### Which of the crystals of three elements reaches the wanted elastic constant C13?

We search 11 crystals of three elements for one with an elastic constant C13 of 65.6 GPa, within 3.0 GPa, and calculate the elastic constant C13 with PET-OMAD-S+D3(BJ) in UPET 0.3.1 for one candidate at a time. The table shows the mean nearest-neighbour distance of every candidate, taken from earlier calculations.

```
candidate         mean nearest-neighbour distance (Å)
LiGaSe2 (P-3m1)                                2.5953
AlGa2N3 (I-4m2)                                1.9102
YAgSe2 (P3m1)                                  2.6053
NaTaO3 (P4/mbm)                                2.0709
W4Te3Se5 (P3m1)                                2.5633
Ga3AlN4 (P3m1)                                 1.9144
CaAl2S4 (spinel)                               2.4537
AlGa2P3 (P3m1)                                 2.3363
Ga5In2P7 (R3m)                                 2.3560
TiSi3C4 (P3m1)                                 1.8881
InCuTe2 (I-42d)                                2.5913
```

Among crystals of three elements, a larger mean nearest-neighbour distance mostly goes with a lower elastic constant C13, according to earlier results. The search uses this to pick candidates. We start with YAgSe2, which gives 52.7 GPa. Too low. We therefore turn to W4Te3Se5, whose mean nearest-neighbour distance is smaller at 2.5633 Å, and obtain 24.4 GPa. W4Te3Se5 does not follow the rule of thumb: its result moves away from the target. Other factors besides mean nearest-neighbour distance play a part, and we keep searching. To bring the value up, we take AlGa2P3, a crystal with a smaller mean nearest-neighbour distance of 2.3363 Å. The result is 46.3 GPa. By linear estimate from the last two results, the target lies near a mean nearest-neighbour distance of 2.1362 Å. The closest remaining candidate, NaTaO3 at 2.0709 Å, gives 64.3 GPa. This crystal meets the criterion, and the search closes.